The number of layers is sought at which NbS2 (CdI2 type) has a work function of 5.277 eV, to within 0.005 eV. The work function is calculated with PBE+D3(BJ) using VASP. Runs can be performed at 1, 2, 3 and 5 layers, and at no other setting.

A first calculation at 5 layers gives 5.374 eV. The first run used the extreme setting at one end of the available range, and its value was already too high. Only settings on one side of it could therefore bring the value down, and the next run used 3 layers, which gave 5.371 eV. The result approached the target without reaching it. The next run, at 2 layers, continues in that direction and gives 5.365 eV. The direction was correct but the step too small. Continuing to 1 layer gives 5.277 eV. The result agrees with the target of 5.277 eV within the tolerance, so no further runs were made.